## Finding a crystal with a given effective hole mass among crystals of space group Pnma

Target effective hole mass 5.909 mₑ, tolerance 0.100 mₑ, among 8 crystals of space group Pnma. Calculations one candidate at a time, PBEsol in CP2K 2026.2. Geometries come from an earlier relaxation with r2SCAN. Known band gap per candidate, taken from previous calculations:

```
candidate  band gap (eV)
CsBaI3               3.5
GaSnBO4              2.9
Cs2PO3F              4.4
LaYSe3               1.7
GaPbBO4              3.1
SrGaBO4              3.6
LaInSe3              0.9
LaScSe3              1.3
```

Among crystals of space group Pnma, those with a larger band gap have mostly had a larger effective hole mass in earlier results. The choice follows this trend.

1. First candidate: GaSnBO4, with an effective hole mass of 1.838 mₑ.
2. Since the value is below the target, SrGaBO4 follows, with its larger band gap of 3.6 eV. It gives 1.916 mₑ.
3. Being below the target, this result points to a crystal with a larger band gap. Cs2PO3F, whose band gap is 4.4 eV, gives 5.845 mₑ.

This crystal meets the target within tolerance, found after three runs. End of search.